## Adjusting the strain normal to the plane of Rh3Pb2S2 (R-3m) by varying the biaxial strain in the (0001) plane

Here the aim is to adjust the biaxial strain in the (0001) plane until the strain normal to the plane of Rh3Pb2S2 (R-3m) comes within 0.2 % of 1.4 %. Each run is a calculation with MACE-MPA-0 in MACE 0.3.16. It should be kept in mind that runs are possible at -2, -1, +1 and +2 % and at no other settings.

Our starting point is +1 %, which gives -0.7 %. Our result is too low, and we use what is known to decide the next step. As a crystal that is stretched in a plane usually gets thinner across it, the appropriate setting is -2 %. With it we obtain 1.5 %. With this result the target is met within the tolerance. In total the search required two runs.